The task is to find which of 10 crystals of space group P-3m1 has an effective hole mass of 0.71 mₑ, within 0.06 mₑ. The effective hole mass is calculated for one candidate at a time, with PBE in Quantum ESPRESSO.

Each candidate already has a calculated band gap. The values are as follows.

| candidate | band gap (eV) |
|---|---|
| Lu2Ge2O5 | 0.8 |
| RbAu3O2 | 1.8 |
| K2ZrWCl6 | 0.4 |
| CaMg2Sb2 | 0.8 |
| CdPb2S3 | 0.7 |
| Rb2ZrWCl6 | 0.4 |
| SrMg2Bi2 | 0.4 |
| Na2ZrWCl6 | 0.4 |
| CsTlI2 | 2.9 |
| Ba2MgF6 | 5.2 |

Earlier results cover crystals of space group P-3m1. In them, a larger effective hole mass usually accompanies a larger band gap. That trend guides which candidate comes next.

First candidate: CaMg2Sb2. The calculation gives 0.21 mₑ.

That is too low. The next candidate has a larger band gap. It is RbAu3O2, with a band gap of 1.8 eV. It gives 0.63 mₑ.

The result is below the target. So a crystal with a larger band gap comes next: CsTlI2, at 2.9 eV. It yields 1.30 mₑ.

The search ends without a match. The results so far and the search rule put the wanted band gap between 1.8 eV and 2.9 eV. No untried candidate falls in that range. The closest result came from RbAu3O2, at 0.63 mₑ. The search took three runs.